### Progress report: searching crystals of space group R3c that contain sulfur for a chosen density

Among 9 crystals of space group R3c that contain sulfur, we want one with a density of 7.88 g/cm³, accepting a deviation of up to 0.07 g/cm³. The candidates are run one by one with r2SCAN in VASP.

Below is the mean atomic mass of each candidate, which is available before any of the new calculations.

```
candidate  mean atomic mass (u)
Au3PS3                      103
Ag3PS3                       64
Ag3AsS3                      71
LiSbS3                       45
GaInS3                       56
AlInS3                       48
LiTaS3                       57
LiNbS3                       39
Cu3PS3                       45
```

A useful guide comes from earlier results for crystals of space group R3c that contain sulfur: where the mean atomic mass is higher, the density is mostly higher as well.

A first run for Ag3PS3 yields 5.06 g/cm³. Too low. We therefore moved to a higher mean atomic mass and took Au3PS3, with 103 u. It yields 7.86 g/cm³. With this value inside the tolerance, the search is complete and this crystal is the answer.